This section finds the pressure giving Co3NiSi8 (Pm-3m) a volume per atom of 12.061 Å³, within 0.050 Å³, using PBE calculations in SIESTA. Calculations are available only at 0, 4, 8, 12 and 16 GPa.

The search starts at 0 GPa, which gives 13.043 Å³. 8 GPa is chosen next. The value so far is too high, and pressure lowers the volume per atom. The run with 8 GPa gives 12.507 Å³. A straight line through the last two runs reaches the target at about 14.7 GPa. The nearest available setting is 16 GPa, which gives 12.063 Å³. This is within the tolerance, and the search ends.